To find the share of Ge replaced by Si that brings the maximum zone-centre vibration frequency of HfMn3Fe3Ge6 (P2) to 435 cm⁻¹ (within 4 cm⁻¹), I ran a series of PET-OMat-S calculations with UPET. The choice is limited to 16.7, 66.7, 83.3 and 100 %, so any answer has to be one of those.

The run at 100 % is the starting point, and it yields 456 cm⁻¹.

Too high on the first try, and that try was already at one end of the range. So the remaining candidates all lie on one side, and the next run uses 83.3 %, giving 445 cm⁻¹.

A straight line through the last two runs reaches the target at about 68 %. The nearest available setting is 66.7 %, which gives 436 cm⁻¹.

The result is within the tolerance around the target, which ends the search after three runs.